The task is to find the biaxial strain in the (11-20) plane at which Al5GaN6 (P31m) has a minimum direct gap of 4.646 eV, within 0.020 eV. The calculations use HSE06@PBE in GPAW 26.7.0. All calculations start from structures relaxed with PBE. Runs are possible only at -2, -1, 0, +1 and +2 %.

At 0 %, the first calculation gives 4.947 eV. This is above the target. To learn which way to go, a second run is made at -1 %. It gives 5.041 eV. The last step went the wrong way. The next run is on the other side, at +1 %. It gives 4.843 eV. By a straight line through the last two results, the target lies at about +3.0 %. The nearest setting available is +2 %. There the result is 4.652 eV. This is within the tolerance. The search ends.